Among 9 crystals of space group I4/mmm, one with a volume per atom of 19.5 Å³ (within 0.4 Å³) is sought. Candidates are calculated one after the other with vdW-DF-cx in SIESTA 5.4.2.

For each candidate, the mean atomic mass is already available:

| candidate | mean atomic mass (u) |
|---|---|
| BaRh2P2 | 81 |
| BaO2 | 56 |
| CaMg2Sn2S5 | 49 |
| Zr2HfO6 | 51 |
| Mg2CdSn2S5 | 56 |
| MgAg6 | 96 |
| P2SeO2 | 35 |
| Li4AgF5 | 23 |
| VSi2 | 36 |

Since earlier results for crystals of space group I4/mmm show that a larger volume per atom is mostly found together with a higher mean atomic mass, the candidates were chosen accordingly.

1. For VSi2, taken as the first candidate, 12.8 Å³ is obtained.
2. The value is too low. A candidate with a higher mean atomic mass, BaRh2P2 at 81 u, was calculated next and yields 19.5 Å³.

With the target of 19.5 Å³ matched within tolerance, the search ends at this crystal after two runs.